The aim is to find, among 9 crystals of space group R3m that contain germanium, a crystal whose minimum optical phonon frequency is 66.4 cm⁻¹ to within 0.8 cm⁻¹. Candidates are calculated one after another using LDA in GPAW.

Known values of mean atomic mass for the candidates are listed in the following table.

```
candidate  mean atomic mass (u)
GeSe                      75.80
Si6GeSn                   44.98
GeS                       52.34
GeTe                     100.11
Ge3C                      57.48
ZnGeN2                    41.51
SiGe3                     61.49
BeGeAs2                   57.87
GePbTeSe                 121.60
```

Among crystals of space group R3m that contain germanium, a higher mean atomic mass has in earlier results mostly gone together with a lower minimum optical phonon frequency. The search makes use of this tendency.

The search starts with Ge3C, and the result is 77.5 cm⁻¹.

Since the value exceeds the target, the next candidate has a higher mean atomic mass. This is SiGe3 (61.49 u), which yields 66.3 cm⁻¹.

Since the value is sufficiently close to the target of 66.4 cm⁻¹, this is the crystal that was being looked for. The search required two runs.